The question addressed was at which biaxial strain in the (001) plane the mean nearest-neighbour distance of LiPN2 (I-42d) attains 1.7498 Å, within 0.0004 Å. It was answered by optB88-vdW calculations performed with VASP. Only the settings -1.5, -1, -0.5 and 0 % can be used for the runs.

The search was started at −1 %. The result was 1.7528 Å. A value that is too high has been obtained up to this point. Since stretching a crystal usually moves its atoms apart, the setting −1.5 % is selected next, and the result is 1.7499 Å. This lies within the tolerance, and the search is ended.